# Picking a crystal from films that contain sulfur by its electron affinity

The task is to pick out, among 10 films that contain sulfur, one with an electron affinity of 3.846 eV, within 0.060 eV. Each candidate is calculated in turn with RPBE in GPAW 26.7.0. These calculations started from structures already relaxed with PBEsol.

What earlier calculations tell us about the band gap of the candidates is summarised in this table.

| candidate | crystal structure | film | band gap (eV) |
|---|---|---|---|
| Sn2SeS(100) | Pmn2_1 | 4.1 Å | 0.928 |
| In2SeS(100) | Pmn2_1 | 4.0 Å | 1.344 |
| Zn4CdSe4S(100) | Imm2 | 6.0 Å | 2.083 |
| CdZnS2(11-20) | P3m1 | 5.9 Å | 2.441 |
| Zn4TeS3(11-20) | P3m1 | 3.9 Å | 3.302 |
| Zn6TeSe3S2(100) | C2 | 17.9 Å | 1.764 |
| ZrSO(001) | P2_13 | 11.4 Å | 1.897 |
| ScAgS2(11-20) | R3m | 7.4 Å | 1.736 |
| Na2S(001) | Pnma | 16.6 Å | 2.002 |
| ZnHgS2(11-20) | P3m1 | 7.9 Å | 1.699 |

For films that contain sulfur, previous calculations show that those with a larger band gap usually have a smaller electron affinity, and the search makes use of this trend.

To start with, Zn4TeS3(11-20) is calculated and gives 2.507 eV. The value lies below the target. A smaller band gap is needed, and Zn4CdSe4S(100), with 2.083 eV, gives 3.534 eV. On a linear estimate from the last two results, the target lies at a band gap near 1.713 eV. ZnHgS2(11-20), with 1.699 eV, is the closest of the remaining crystals and gives 4.131 eV. Following a straight line through the last two points leads to a band gap of about 1.882 eV. The best match left is ZrSO(001), with 1.897 eV, and the calculation returns 2.782 eV. A linear estimate places the target at a band gap of around 1.741 eV, so the next candidate is ScAgS2(11-20), whose band gap is 1.736 eV. It gives 3.803 eV. This is within the tolerance of the target value, so this crystal is the answer.